Which of the single layers reaches the wanted in-plane Young's modulus

The question here is which of 12 single layers has an in-plane Young's modulus of 53.48 N/m, within 2.00 N/m. The in-plane Young's modulus is calculated for one candidate at a time with PET-OMAD-S in UPET 0.3.1. The table below lists the mean nearest-neighbour distance of each candidate, as known from earlier calculations.

\begin{tabular}{lr}
\hline
candidate & mean nearest-neighbour distance (Å) \\
\hline
BiSbS3 & 2.723 \\
Si5C3 & 1.853 \\
GaInS2 & 2.432 \\
ZrNbSnSe6 & 2.618 \\
HfS2 & 2.531 \\
TaNbW2S8 & 2.417 \\
SnBiSbS4 & 2.758 \\
ZrS2 & 2.548 \\
GeSb2Te4 & 2.951 \\
SbAsTe2Se & 2.866 \\
TiS2 & 2.403 \\
GeSb2S4 & 2.634 \\
\hline
\end{tabular}

In earlier results for single layers, crystals whose mean nearest-neighbour distance is larger mostly have an in-plane Young's modulus that is lower, which serves as a guide for the selection.

The search starts with Si5C3, and the calculation gives 124.81 N/m.

With the last result too high, BiSbS3 is chosen next for its larger mean nearest-neighbour distance of 2.723 Å. Its calculation gives 54.35 N/m.

With this value the crystal meets the requirement, and no further candidates need to be calculated.